Which of the films with (100) faces has the ionisation energy we want

So we have 11 films with (100) faces to pick from. Target ionisation energy: 5.70 eV, tolerance 0.08 eV. Calculations are rev-vdW-DF2 in VASP, one crystal at a time. The structures weren't relaxed with the same method. That was done beforehand with PBEsol.

First, the band gap of each candidate. These come from earlier calculations.

| candidate | crystal structure | film | band gap (eV) |
|---|---|---|---|
| Ge2SnPb(100) | Pmn2_1 | 4.4 Å | 0.22 |
| CsCuO(100) | Cmcm | 11.8 Å | 0.54 |
| HfTiO4(100) | C2/m | 10.0 Å | 2.00 |
| TiO2(100) | P2_1/c | 9.4 Å | 2.29 |
| Zn3CdO4(100) | – | 11 Å, Cd at the surface | 0.68 |
| ZnO(100) | – | 11 Å, Zn at the surface | 1.01 |
| NaMgAs(100) | P4/nmm | 10.9 Å | 0.72 |
| LiSbTe2(100) | P-42_1m | 14.6 Å | 0.54 |
| TeSe5(100) | C2 | 15.8 Å | 0.36 |
| HfO2(100) | P4_2/nmc | 3.6 Å | 3.82 |
| Sr2TiSnO6(100) | I4/m | 11.2 Å | 2.62 |

Earlier results on films with (100) faces tell us something. Band gaps and ionisation energies mostly rise together there. A larger band gap points to a higher ionisation energy. That guides the search.

1. For ZnO(100), the ionisation energy is 5.89 eV. That's our starting point.
2. The value is too high, so we move to a smaller band gap. We take Zn3CdO4(100) (0.68 eV) and get 5.80 eV.
3. From the last two points, a straight line gives a band gap of roughly 0.31 eV. TeSe5(100) is closest among the rest, at 0.36 eV. We get 5.65 eV.

That is within the tolerance of the target. So we have found it, after three runs.